### Finding the strain along [0001] under uniaxial stress that gives TaNb3Co8 (R3m) a target density

At which strain along [0001] under uniaxial stress does the density of TaNb3Co8 (R3m) come to 10.11 g/cm³, within 0.01 g/cm³? We answer this with calculations using PBE in VASP. We restrict the calculations to the settings -0.8, 0, +0.8 and +1.6 %, since the setup admits no others.

Starting at 0 %, we find 10.19 g/cm³.

The current value is too high. Since stretching a crystal usually lowers its density, the search moves to +1.6 %, which gives 10.11 g/cm³.

This is close enough to the target of 10.11 g/cm³, and the protocol ends after two runs.